**Finding a target density among crystals of three elements**

Which of 9 crystals of three elements has a density of 4.05 g/cm³, within 0.20 g/cm³? This is answered by calculating the density of one candidate at a time, with SCAN in VASP 6.6.1. The following table shows the mean atomic mass of all candidates, known in advance.

| candidate | mean atomic mass (u) |
|---|---|
| BaCrO3 (cubic perovskite) | 47.5 |
| CaSiN2 (I-42d) | 24.0 |
| BaTiO3 (R3m) | 46.6 |
| Lu3InC (Pm-3m) | 130.3 |
| Cd4CuAs3 (P-6m2) | 92.2 |
| AlInSe3 (Cm) | 75.7 |
| Zr2W3N5 (P-6m2) | 80.4 |
| MgCd2Se3 (P3m1) | 81.0 |
| ZrWO5 (I4mm) | 50.7 |

Among crystals of three elements, earlier results suggest that a higher mean atomic mass mostly goes with a higher density. The search uses this to choose the next candidate.

1. First, Zr2W3N5 is calculated. Its density is 12.23 g/cm³.
2. To bring the result down, the search picks a crystal with a lower mean atomic mass: CaSiN2 (24.0 u). It gives 3.34 g/cm³.
3. The last result is too low, so a crystal with a higher mean atomic mass is next: BaTiO3, whose mean atomic mass is 46.6 u. It gives 5.94 g/cm³.

The search ends here without a match. Judging by the results so far and by the rule that guided the search, the wanted crystal should have a mean atomic mass between 24.0 u and 46.6 u, but none of the untried candidates lies in that range. The closest result was that of CaSiN2, at 3.34 g/cm³.